**Which share of K replaced by Cs gives KH (rock salt) the Young's modulus I want**

The question here is which share of K replaced by Cs gives KH (rock salt) a Young's modulus of 20.85 GPa, within 0.80 GPa. I calculated it with PBEsol in Quantum ESPRESSO. Runs are possible at 0, 25, 75 and 100 % and at no other settings.

I began with 25 % and got 23.30 GPa. The result is too high. I made a second run at 0 % to find the direction, and it gives 27.44 GPa.

Moving that way made it worse, so I went to the other side, to 75 %, and got 19.19 GPa. The search ends without a match. The target of 20.85 GPa lies between the results for 25 % and 75 %, which are neighbouring settings, but neither is within the tolerance. The closest is 75 %, with 19.19 GPa. A straight line between the two results reaches the target at about 55 %.